# Search among crystals of space group Pm for a target shear modulus

Goal: find among 13 crystals of space group Pm a crystal whose shear modulus is 62 GPa, within 3 GPa. Each candidate was calculated separately with PET-OMat-S in UPET 0.3.1. Values of mean nearest-neighbour distance for all candidates were available from earlier calculations:

| candidate | mean nearest-neighbour distance (Å) |
|---|---|
| Pd3Pt2RuSi3 | 2.43 |
| Ni4Pd3Si | 2.43 |
| Ni2Pd2Ir4Si5Ge3 | 2.42 |
| HfTiNb2Si4 | 2.52 |
| TiTa2Nb3C6 | 2.21 |
| Zn2Hg2TeSeS2 | 2.47 |
| PdPt2RuSi4 | 2.43 |
| MgZnCd2S4 | 2.44 |
| GaIn5Sb6 | 2.81 |
| Co6Pd2Si7Ge | 2.31 |
| Al3Ga3CoNiPt2 | 2.48 |
| In4Sb2AsP | 2.68 |
| Cd3PbSe2S2 | 2.63 |

For crystals of space group Pm, earlier results indicated that the shear modulus is mostly lower where the mean nearest-neighbour distance is larger. The choice was guided by this.

A first calculation for Cd3PbSe2S2 gave 7 GPa. Since the result was too low, we chose MgZnCd2S4, with a smaller mean nearest-neighbour distance (2.44 Å). Its result was 20 GPa. Too low. The next candidate, Co6Pd2Si7Ge, had a smaller mean nearest-neighbour distance of 2.31 Å and came out at 75 GPa. Too high. The next candidate, Ni2Pd2Ir4Si5Ge3, had a larger mean nearest-neighbour distance of 2.42 Å and came out at 68 GPa. Since the result was too high, we chose Pd3Pt2RuSi3, with a larger mean nearest-neighbour distance (2.43 Å). Its result was 61 GPa. This crystal met 62 GPa, which ended the search after five runs.